**Finding the biaxial strain in the (111) plane that gives MgZnAl4O8 (F-43m) the wanted mean nearest-neighbour distance**

Goal: the biaxial strain in the (111) plane that brings the mean nearest-neighbour distance of MgZnAl4O8 (F-43m) to 1.9189 Å, within 0.0020 Å. Each run is a calculation with PBE in VASP 6.6.1. Runs are possible only at the following settings: -2, -1, 0, +1 and +2 %.

At 0 % the result is 1.9389 Å. So far the result is too high. It is known that stretching a crystal usually moves its atoms apart. That points to −2 % as the next setting, and it gives 1.9181 Å. The result is within the tolerance, so no further runs are needed. The search took two runs in total. By interpolation, the value would be exactly 1.9189 Å near −1.92 %.